One by one, 15 crystals of space group R-3m can be calculated with SevenNet-0 in SevenNet 0.13.0. The question is which of them has a maximum zone-centre phonon frequency without LO shift of 669.5 cm⁻¹, within 20.0 cm⁻¹. Earlier calculations supply one number per candidate, the volume per atom:

```
candidate   volume per atom (Å³)
Ca3Ta2O8                    15.1
RbLuSe2                     30.0
ScGaN2                      10.6
Al2Mo5                      15.6
Fe2NiPt                     13.0
LaAgTe2                     31.5
Ni4RuSi10                   13.7
TlAgO2                      17.1
CaZr4O8                     15.6
Sc4Al2CuIr                  18.4
ScZn2Al3O8                  10.3
Rb2Sn2O3                    24.9
ScHgF4                      14.7
Nb2V3Mo                     15.7
GaSbN2                      12.5
```

Among crystals of space group R-3m, a larger volume per atom has mostly gone with a lower maximum zone-centre phonon frequency without LO shift in earlier results, and the search uses this to pick candidates. For Fe2NiPt, the first candidate, the result is 312.2 cm⁻¹. That is too low, so the next candidate should have a smaller volume per atom: ScZn2Al3O8, at 10.3 Å³. It gives 690.6 cm⁻¹. The last two results, taken along a straight line, suggest a volume per atom of about 10.5 Å³. Among the remaining candidates, ScGaN2 with 10.6 Å³ lies closest. Its result is 644.5 cm⁻¹. After three runs, the search stops here. The pattern in the data, together with the rule behind the search, places the wanted volume per atom somewhere between 10.3 Å³ and 10.6 Å³. None of the remaining candidates lies in that interval, and the best result so far is 690.6 cm⁻¹, for ScZn2Al3O8.